# Matching a target work function within films that contain titanium

To find a crystal among 13 films that contain titanium with a work function of 4.405 eV to within 0.040 eV, sequential PBEsol calculations were carried out in Quantum ESPRESSO 7.5. Values of the mean nearest-neighbour distance from earlier calculations were available for all candidates and are given below.

```
candidate        crystal structure                     film  mean nearest-neighbour distance (Å)
HfTiNbN3(010)                 Imm2                    6.5 Å                               2.1034
TiMoN(110)                    Imma                    4.5 Å                               1.9520
TiFe(110)                        –  12 Å, Fe at the surface                               2.4701
TiTaC2(10-10)                 R-3m                    3.6 Å                               2.0520
HfTiC(010)                    Cmmm                    7.6 Å                               2.1525
TiVN2(110)                  P4/mmm                   10.3 Å                               2.0124
TiRh2W(110)                 P4/mmm                    3.9 Å                               2.5158
Ti3Ag(0001)               P6_3/mmc                    9.6 Å                               2.8015
Ti2AlCo4Ag(100)               Cmmm                    6.0 Å                               2.4058
TiNbCN(11-20)                 P3m1                    4.4 Å                               2.0261
TiCoNiSi2(100)               I-4m2                    3.6 Å                               2.1762
HfTiN2(10-10)                P-3m1                    7.9 Å                               2.1202
ZrTiSi4(010)                   P-1                   15.1 Å                               2.4836
```

Previous results on films that contain titanium showed the mean nearest-neighbour distance and the work function mostly rising together, those with a larger mean nearest-neighbour distance having a larger work function. This guided the search.

1. For TiMoN(110), calculated first, the work function came out as 3.702 eV.
2. The value lay below the target, and the search moved to a larger mean nearest-neighbour distance. The candidate TiCoNiSi2(100), with a mean nearest-neighbour distance of 2.1762 Å, gave 4.389 eV.

The result met the target of 4.405 eV within the tolerance, and this crystal was taken as the one sought.